Search over share of Pb replaced by Hf for a target band gap of PbO2 (rutile)

At which share of Pb replaced by Hf does the band gap of PbO2 (rutile) reach 1.2 eV, within 0.2 eV? Calculations with SCAN+rVV10 in VASP are used to find it. No settings other than 0, 25, 50, 75 and 100 % can be run.

Run 1, at 75 %: 1.8 eV. This is above the target. One run does not show which way to go, so a second run is made at 100 %. It gives 4.4 eV. The last step went in the wrong direction, so the next run is at 25 %, on the other side. It gives 0.3 eV. A straight line through the last two runs reaches the target at about 41 %. The nearest available setting is 50 %, which gives 1.2 eV. This matches the target within tolerance. Four runs in total.